Which of 12 crystals that contain indium has a band gap of 1.749 eV, to within 0.070 eV? We calculate the band gap with vdW-DF2 in SIESTA 5.4.2, one candidate at a time. The geometries used here come from an earlier relaxation with PBEsol. The candidates and their known mean atomic masses are as follows.

| candidate | structure | mean atomic mass (u) |
|---|---|---|
| Sc4AlInN6 | Cm | 34 |
| In2O3 | C2/m | 56 |
| AlInSn4N2 | P-6m2 | 81 |
| In2SbP | P-4m2 | 96 |
| AlIn3PN3 | Pm | 56 |
| Al2In | P-3m1 | 56 |
| AlInSn4P2 | P-6m2 | 85 |
| AlInP2 | P-4m2 | 51 |
| GaInN2 | Cm | 53 |
| Al2In2AsP3 | Fmm2 | 56 |
| InP | zinc blende | 73 |
| ScInSi2O7 | C2 | 30 |

Earlier results for crystals that contain indium show that those with a higher mean atomic mass mostly have a smaller band gap. This guides the choice of the next candidate.

Our first choice is Al2In2AsP3. Its band gap is 1.598 eV. Since this falls short, we choose a candidate with a lower mean atomic mass, namely GaInN2 (53 u). Its result is 0.581 eV. The result for GaInN2 moved away from the target, against the rule of thumb, so the mean atomic mass is evidently not all that counts. We continue the search. To bring the value up, we pick ScInSi2O7, whose mean atomic mass of 30 u is lower. This yields 3.582 eV. From a straight line through the last two results, the target should lie at a mean atomic mass of about 44 u. Among the remaining crystals, AlInP2 is closest with 51 u. Its result is 1.781 eV. So this crystal is the answer, matching 1.749 eV closely enough.